I ask at which biaxial strain in the (11-20) plane the volume per atom of Ru (hcp) reaches 13.26 Å³, within 0.03 Å³, and answer it with MACE-MPA-0 calculations in MACE 0.3.16. Only the settings -3.6, -2.4, -1.2 and 0 % are open to calculation.

The run at 0 % comes first and gives 13.86 Å³.

The value so far is too high. Since stretching a crystal usually gives it more volume, I move to −2.4 %, which gives 13.43 Å³.

Drawing a straight line through the two latest results, I expect the target at roughly −3.3 %. The nearest setting I can use is −3.6 %. It gives 13.25 Å³.

This result lies close enough to 13.26 Å³, and the search ends after three runs.